Using PBE in VASP, runs on AlCo (CsCl type) are made at several values of thickness of a film with (110) faces until the density of states near the Fermi level comes to 0.527 states/eV per atom, within 0.020 states/eV per atom. It should be recorded that runs were possible at 6, 8.1, 10.1 and 12.1 Å and at no other settings.

The first run, at 8.1 Å, gave 0.719 states/eV per atom.
The value exceeds the target, and one run alone does not indicate the direction. A second run at 12.1 Å gave 0.540 states/eV per atom.
The result agrees with the target of 0.527 states/eV per atom within the tolerance, so no further runs are needed. The search took two runs.